At what strain along [0001] under uniaxial stress does the volume per atom of MgZn4SeS4 (R3m) come to 22.06 Å³ (within 0.03 Å³)? To find out, we ran MACE-MPA-0 calculations in MACE. Runs can only be done at the following settings: 0, +1.5, +3 and +4.5 %.

We start at 0 % and get 21.54 Å³. So far the result is too low. The physics helps here: stretching a crystal usually gives it more volume. Following that, we go to +1.5 %, which gives 21.71 Å³.

The last two runs, joined by a straight line, point to about +4.6 %. So we take +4.5 %, the closest available setting, which gives 22.06 Å³. The target of 22.06 Å³ is met within the tolerance, and the search ends here.